Which biaxial strain in the (0001) plane gives TaMo3S8 (P-6m2) a density of 5.405 g/cm³, within 0.020 g/cm³? This is determined with PBE+D3(BJ) in GPAW 26.7.0. No settings other than 0, +1.5, +3 and +4.5 % are available for runs.

First run at 0 %: 5.693 g/cm³. The value so far is too high. Since stretching a crystal usually lowers its density, the next run uses +3 %, which gives 5.411 g/cm³. This is within the tolerance. The search is complete after two runs.